The maximum atomic spin moment across crystals of two elements: a search for one value

Our goal is a maximum atomic spin moment of 3.17 μB, within 0.10 μB, among 15 crystals of two elements. We compute the maximum atomic spin moment of one candidate after another with r2SCAN in Quantum ESPRESSO. PBEsol supplies the relaxed structures on which these calculations rest. We already know the density of states near the Fermi level of each candidate from previous calculations. The values are as follows.

| candidate | structure | DOS within 0.2 eV of the Fermi level (states/eV per atom) |
|---|---|---|
| Co3Ir | Pmm2 | 0.799 |
| Co2B | I4/mcm | 0.568 |
| CoNi2 | CdI2 type | 1.017 |
| MnN | rock salt | 0.355 |
| CoNi3 | C2/m | 1.101 |
| Ni2Pd | CdI2 type | 1.344 |
| Mn3P4 | Immm | 0.554 |
| NiPt | R-3m | 0.943 |
| Ni2Pt | CdI2 type | 1.262 |
| CrP | P6_3/mmc | 0.391 |
| MnP4 | I4/mmm | 0.432 |
| Fe2Pd | P-6m2 | 0.900 |
| FeMo | Cmme | 0.647 |
| Fe3N | P-6m2 | 0.787 |
| AlFe | CsCl type | 1.313 |

Among crystals of two elements, a higher density of states near the Fermi level mostly goes with a smaller maximum atomic spin moment, according to earlier results. This guides our next pick.

We start with CrP, whose maximum atomic spin moment comes out at 2.72 μB. That is too low, so we turn to a crystal with a lower density of states near the Fermi level: MnN, with 0.355 states/eV per atom. It gives 3.25 μB. This crystal meets the requirement, and we end the search.